The question to be answered is at which share of Zr replaced by Hf the mean nearest-neighbour distance of La2Zr2O7 (Fd-3m) reaches 2.1720 Å, within 0.0005 Å. It is answered by calculations with PBE in the unnamed code. The settings at which a calculation may be performed are restricted to 0, 25, 50, 75 and 100 %.

A first run is made at 75 %, and a value of 2.1703 Å is obtained. A value below the target is obtained, and a second point is needed to see the trend. At 50 %, the result is 2.1722 Å. This value is accepted, as it lies within the tolerance of the target. From interpolation between the runs, the setting for exactly 2.1720 Å is estimated to be about 52.6 %.